The biaxial strain in the (001) plane at which the static permittivity of Na3ClO (Pm-3m) equals 15.0 within 0.3 is sought. Calculations are carried out with LDA in the unnamed plane-wave code. No setting other than -2, -1, 0, +1 and +2 % can be used in a run.

At -1 %, a value of 13.9 is obtained in the first run. As the value falls short of the target and the direction of change is not yet known, a further run at -2 % is carried out. It yields 13.2. A straight line through the last two runs reaches the target at about +0.6 %. The nearest available setting, +1 %, is used next and gives 16.9.

With the target between the values found at -1 % and +1 %, the search continues at 0 %, where the result is 15.1. With this result inside the tolerance, the search is complete after four runs. The setting at which exactly 15.0 would be reached is estimated at about -0.08 % by interpolating between the runs.

For reference, all runs are tabulated below in order of execution.

| strain (%) | static relative permittivity |
|---|---|
| -1 | 13.9 |
| -2 | 13.2 |
| 1 | 16.9 |
| 0 | 15.1 |